## In search of the right biaxial strain in the (10-10) plane: the density of YSc2N3 (P-3m1)

At which biaxial strain in the (10-10) plane does the density of YSc2N3 (P-3m1) reach 4.93 g/cm³, within 0.01 g/cm³? Calculations with PBEsol in VASP are used to answer this question. Within this study, a crystal can be computed at -2, -1, 0, +1 and +2 % only.

An initial run is made at 0 %, and it gives 5.01 g/cm³.

It is well established that stretching a crystal usually lowers its density. As the current result was too high, the setting +2 % was the sensible next choice, and it returned 4.86 g/cm³.

Drawing a straight line through the last two points places the target near +1.1 %. The run is made at +1 %, the nearest possible setting, and returns 4.93 g/cm³.

This meets the target within the tolerance, and three runs were needed in all.